We had 14 crystals that contain sulfur and wanted one with an effective electron mass of 0.23 mₑ, give or take 0.03 mₑ. Each candidate took its own PBE calculation in FLEUR MaX-R8.1, one after the other. Before any of this, the crystal structures had been relaxed with PBEsol.

From earlier calculations we already had the minimum direct gap of each candidate, listed below.

| candidate | structure | minimum direct gap (eV) |
|---|---|---|
| MgS | rock salt | 3.8 |
| AgAuS | Cmcm | 0.4 |
| Pb2SeS | P3m1 | 1.1 |
| MgPbSeS | R3m | 1.2 |
| KInS2 | R-3m | 2.3 |
| Zn4PbS5 | R3m | 1.3 |
| CaPbS2 | R-3m | 1.7 |
| Sr4SeS3 | Pm-3m | 2.4 |
| ZnHgS2 | P-4m2 | 0.6 |
| CdSiCS | P3m1 | 0.9 |
| Li3NbS4 | P-43m | 3.1 |
| Mg2TeS | P-4m2 | 1.8 |
| SrS | rock salt | 2.9 |
| BaNa2S2 | P-3m1 | 3.1 |

For crystals that contain sulfur, earlier results suggested that when the minimum direct gap was larger, the effective electron mass was mostly larger too. That steered the choice. The first candidate was SrS, and its effective electron mass came out as 0.41 mₑ. Since the result was above the target, we moved to a smaller minimum direct gap and took Sr4SeS3 (2.4 eV), which gave 0.40 mₑ. That was too high, so the next crystal had a smaller minimum direct gap. It was Mg2TeS, with 1.8 eV, and it gave 0.25 mₑ. This was the crystal we wanted, so we stopped there.